Which share of Sb replaced by P gives In3Sb2As (Cmc2_1) the wanted mean nearest-neighbour distance

We search for the share of Sb replaced by P that brings the mean nearest-neighbour distance of In3Sb2As (Cmc2_1) to 2.6530 Å, with a tolerance of 0.0100 Å. Each run uses PET-OMat-S in UPET 0.3.1. Only the settings 0, 25, 50, 75 and 100 % are available for runs.

At 100 %, the first calculation yields 2.5995 Å.
The first result, taken at an end of the range, was too low. This leaves only one direction open. Running with 75 % gives 2.6566 Å.
This meets the target of 2.6530 Å within the tolerance, and the search stops.
An interpolation between the runs places exactly 2.6530 Å at about 76.6 %.